Crystals that contain aluminium: which one has the wanted density

We look for a density of 7.72 g/cm³, within 0.10 g/cm³, among 14 crystals that contain aluminium. One crystal is calculated at a time. The method is PBEsol, and the program is VASP 6.6.1. The table below gives the known mean atomic mass of every candidate.

| candidate | mean atomic mass (u) |
|---|---|
| AlGaIn4Sb6 (Cm) | 107.21 |
| Ti2CrAl12Mo (P4/mmm) | 35.47 |
| Al2Cu (Pmmm) | 39.17 |
| Nb3AlCu2 (P4/mmm) | 72.13 |
| Ti2AlSi2Ge (C2) | 41.92 |
| YAlN2 (P-6m2) | 35.98 |
| AlIn7As8 (Pmm2) | 89.38 |
| Al4NiRh3 (Im-3m) | 59.42 |
| Al2CoCu2 (R3m) | 48.00 |
| Al2CoCu3 (R-3m) | 50.59 |
| ZnAl (CsCl type) | 46.18 |
| TiTaAl4 (Amm2) | 56.12 |
| Gd2AlGaO6 (R3) | 50.72 |
| NaLi3Al4O8 (C2) | 17.48 |

The choice of candidate relies on earlier results for crystals that contain aluminium. In those results, the density is mostly higher where the mean atomic mass is higher.

First, Nb3AlCu2 is calculated. It gives 7.93 g/cm³. The value is too high. The next crystal, Al4NiRh3, has a lower mean atomic mass of 59.42 u. The result is 7.66 g/cm³. The result is within the tolerance of the target. This crystal is the answer, found after two runs.